The task is to find, among 10 crystals of space group I-43d, a crystal with a mean nearest-neighbour distance of 1.7894 Å, within 0.0700 Å. The mean nearest-neighbour distance is computed for one candidate after another, using PBEsol in CP2K 2026.2. The mean atomic mass of each candidate is already known. It is listed below.

| candidate | mean atomic mass (u) |
|---|---|
| Ba4As3 | 110.6 |
| Ge3P4 | 48.8 |
| Sn3N4 | 58.9 |
| Ba4Sb3 | 130.7 |
| Ge3As4 | 73.9 |
| Ge3Sb4 | 100.7 |
| Si3N4 | 20.0 |
| La3Pt3Bi4 | 183.8 |
| Ba4Bi3 | 168.0 |
| Ge3N4 | 39.1 |

Earlier results give us a guide for crystals of space group I-43d. The mean atomic mass and the mean nearest-neighbour distance mostly rise together in them. So a higher mean atomic mass points to a larger mean nearest-neighbour distance.

First we take Ba4As3. Its mean nearest-neighbour distance is 3.2998 Å. That value is too high. A lower mean atomic mass should help, so we try Si3N4 (20.0 u). The result is 1.7537 Å. That is close enough to 1.7894 Å. This crystal is our answer.